## A crystal with the wanted density among crystals that contain scandium

The target was a density of 3.996 g/cm³, within 0.100 g/cm³. The candidates were 12 crystals that contain scandium. I calculated one at a time, with SevenNet-0 in SevenNet.

The table lists the mean atomic mass of each candidate. These values were known beforehand.

```json
[
  {"candidate": "ScCuSi", "structure": "P-62m", "mean atomic mass (u)": 45.5},
  {"candidate": "CeSc2PbO6", "structure": "R32", "mean atomic mass (u)": 53.3},
  {"candidate": "ScAl2", "structure": "cubic Laves", "mean atomic mass (u)": 33.0},
  {"candidate": "Sc2Al3GaN6", "structure": "P4mm", "mean atomic mass (u)": 27.1},
  {"candidate": "Sc2InN3", "structure": "P-3m1", "mean atomic mass (u)": 41.1},
  {"candidate": "Sr2ScS3F", "structure": "I4mm", "mean atomic mass (u)": 47.9},
  {"candidate": "YScO3", "structure": "P2/m", "mean atomic mass (u)": 36.4},
  {"candidate": "ScAlN2", "structure": "Fd-3m", "mean atomic mass (u)": 25.0},
  {"candidate": "Ba3Sc2HfO9", "structure": "P-3m1", "mean atomic mass (u)": 55.0},
  {"candidate": "ScAl2SbO6", "structure": "R3", "mean atomic mass (u)": 31.7},
  {"candidate": "ScAl3N4", "structure": "Pm-3m", "mean atomic mass (u)": 22.7},
  {"candidate": "Sc6BN7", "structure": "C2/m", "mean atomic mass (u)": 27.0}
]
```

I chose by mean atomic mass. In earlier results for crystals that contain scandium, crystals with a higher mean atomic mass mostly have a higher density.

First up was Ba3Sc2HfO9. The result was 6.102 g/cm³. The result was above the target. So I went to a lower mean atomic mass and chose ScAl2SbO6 (31.7 u). That gave 4.970 g/cm³. The value was too high, so the next candidate needed a lower mean atomic mass. ScAlN2 has 25.0 u. Its result was 4.138 g/cm³. From the last two results, a linear estimate suggests a mean atomic mass of about 23.9 u. So I ran ScAl3N4, whose mean atomic mass of 22.7 u is closest. That gave 4.063 g/cm³. That matches 3.996 g/cm³ within the tolerance. This is the one. It took four runs.